**Finding the biaxial strain in the (001) plane at which SiC (zinc blende) reaches a target mean nearest-neighbour distance**

The aim is to find the biaxial strain in the (001) plane at which SiC (zinc blende) has a mean nearest-neighbour distance of 1.8968 Å, to within 0.0020 Å. The runs use PBEsol in VASP 6.6.1. The available settings are -2, -1, 0, +1 and +2 %, and no others.

At 0 %, the result is 1.8876 Å. So far the result is too low. We know that stretching a crystal usually moves its atoms apart. That points to +2 %, which gives 1.9039 Å. A straight line through the last two runs reaches the target at about +1.1 %. The nearest available setting is +1 %, which gives 1.8957 Å. This meets the target, and we stop.